Target: a band gap of 1.008 eV, within 0.100 eV. The candidates are 10 crystals that contain germanium. We run PBE calculations in CP2K 2026.2, one crystal after another. Structure relaxation was done separately, with PBEsol.

We list the mean atomic mass of each candidate, which is already known.

```
candidate        structure  mean atomic mass (u)
ZrGe3O8               Pmmm                    36
Hf2MoGeO8             Pmm2                    54
W3Si5Ge               Fmm2                    85
Hf6Ge7Pb2C            P3m1                   125
Si2GeN4              I-42d                    26
Ca2TiGeN4              I-4                    32
ZrSi4GeO12            C222                    26
Zr4Hf2Ni3Pt3Ge6      P-4m2                   107
Si5Ge2Sn2C            Imm2                    54
MnAlGe              P4/nmm                    52
```

The choice is guided by earlier results for crystals that contain germanium. They show that a higher mean atomic mass mostly comes with a smaller band gap.

The search begins with Si5Ge2Sn2C, which gives 0.000 eV. Below target. The next choice is Ca2TiGeN4, with a lower mean atomic mass of 32 u. Its result is 2.852 eV. A linear estimate from the last two points suggests a mean atomic mass near 46 u. The closest remaining crystal is MnAlGe, at 52 u. The result is 0.000 eV. The value falls short. ZrGe3O8 has a lower mean atomic mass, namely 36 u. We calculate it and get 1.021 eV. This crystal meets the target of 1.008 eV within the tolerance. We stop here, after four runs.